# Target lattice parameter a for PtS (P4_2/mmc): search over share of S replaced by P

For PtS (P4_2/mmc), the share of S replaced by P giving a lattice parameter a of 3.4879 Å within 0.0020 Å is located by calculations with MACE-MPA-0 in MACE. Calculations are available only at the following settings: 0, 6.25, 12.5 and 25 %.

Starting at 6.25 %, the calculation returns 3.5026 Å. This is above the target, and a single run does not show which way to go, so a second run is made at 25 %. It gives 3.4688 Å. A straight line through the last two runs reaches the target at about 14.4 %. The nearest available setting is 12.5 %, which gives 3.4881 Å. This lies within the tolerance of the target value, and the search ends here.